Which of 9 crystals of space group I-42m has an effective hole mass of 0.583 mₑ, within 0.040 mₑ, is determined with LDA in GPAW, the effective hole mass being calculated for one candidate at a time.

The band gap of each candidate is known from earlier calculations and is listed below.

| candidate | band gap (eV) |
|---|---|
| Li2CdSnS4 | 1.80 |
| YScAl2O6 | 2.98 |
| Ga3AlAs4 | 0.82 |
| Zn2GaAgS4 | 1.46 |
| AlGa6InAs8 | 0.54 |
| MgCu2SiS4 | 1.74 |
| In4AsP3 | 0.35 |
| Al4GeSb2Se | 0.69 |
| ScGaCu2S4 | 1.02 |

It is known from earlier results for crystals of space group I-42m that the effective hole mass is mostly larger when the band gap is larger. The search is directed accordingly.

The first candidate is In4AsP3, for which an effective hole mass of 0.073 mₑ is obtained. Too low a value is obtained, so the search moves to a larger band gap. For Zn2GaAgS4, with 1.46 eV, the result is 0.530 mₑ. From a linear estimate through the last two results, the target corresponds to a band gap of about 1.59 eV. The closest remaining candidate is MgCu2SiS4, with 1.74 eV, which yields 0.591 mₑ. This crystal is therefore the one sought, and the search is ended.